The target is a shortest interatomic distance of 2.010 Å for HfO2 (P2_1/c), with a tolerance of 0.006 Å. We vary the biaxial strain in the plane normal to [001] and calculate each setting with r2SCAN in the unnamed plane-wave code. Only the settings -2.65, -0.62, -0.47, 0 and +3.97 % can be computed, and the search is restricted to these values.

A first run at 0 % yields 2.041 Å.

The result so far is too high, and stretching a crystal usually moves its atoms apart. On that basis the search continues with -0.47 %, which returns 2.033 Å.

A straight line through the last two runs reaches the target at about -1.82 %. The nearest available setting is -2.65 %, which gives 1.998 Å.

With the target between the values at -2.65 % and -0.47 %, we choose -0.62 % next and obtain 2.030 Å.

This search finds no suitable setting. The results for -2.65 % and -0.62 % lie on opposite sides of 2.010 Å, and neither is within the tolerance. The nearer is -2.65 %, at 1.998 Å. If the result changes linearly between them, the target corresponds to about -1.89 %.